Searching crystals of space group I-42d for a target band gap

The band gap should be 2.47 eV, within 0.10 eV. Candidates: 11 crystals of space group I-42d, calculated in turn with LDA in VASP. Before the calculations, each structure was relaxed using PBEsol.

The mean atomic mass is already known for every candidate:

| candidate | mean atomic mass (u) |
|---|---|
| GeSnP2 | 63 |
| CdCN2 | 38 |
| GeSe2 | 77 |
| GePbP2 | 85 |
| NaPN2 | 20 |
| KInSe2 | 78 |
| CdGeAs2 | 84 |
| LiInSe2 | 70 |
| AgGaS2 | 60 |
| SiS2 | 31 |
| InAgSe2 | 95 |

For crystals of space group I-42d, earlier results link mean atomic mass and band gap: where the mean atomic mass is higher, the band gap is mostly smaller. This sets the order of the search.

The first candidate is GePbP2. Its band gap comes out as 0.00 eV. The result is too low. Moving to a lower mean atomic mass, CdCN2 at 38 u gives 2.47 eV. This crystal meets the target within the tolerance. The search stops here.